Target ionisation energy: a search among films that contain tin

This workflow searches 10 films that contain tin for an ionisation energy of 6.913 eV, accepting results within 0.070 eV. Each candidate is calculated in turn with LDA in CP2K. These calculations start from structures that had already been relaxed with r2SCAN.

Values of band gap from earlier calculations are available for all candidates:

```
candidate	crystal structure	film	band gap (eV)
Sn2Pb3Se4S(11-20)	R3m	8.5 Å	0.87
Cu2SnTe3(100)	Imm2	4.3 Å	0.32
GeSn5C4(11-20)	R3m	3.7 Å	0.76
Si3GeSn2(100)	Imm2	4.1 Å, H-capped	1.26
Cs2SnCl6(111)	Fm-3m	11.9 Å	2.63
Si3Sn(100)	P2/m	17.1 Å, H-capped	0.37
MgSnAs2(110)	I-42d	10.8 Å	0.82
SnSeS(110)	Imma	10.6 Å	0.48
Cs2SnBr6(111)	Fm-3m	18.7 Å	1.35
SiSn(11-20)	wurtzite	6.3 Å, H-capped	1.97
```

The choice of candidate is guided by earlier results for films that contain tin: in these, the band gap and ionisation energy mostly rise together, so a larger band gap points to a higher ionisation energy. For the first candidate, SiSn(11-20), the result is 5.078 eV. Too low. The next choice is Cs2SnCl6(111), whose band gap of 2.63 eV is larger, and it yields 6.911 eV. That matches the target within the tolerance, and the search stops.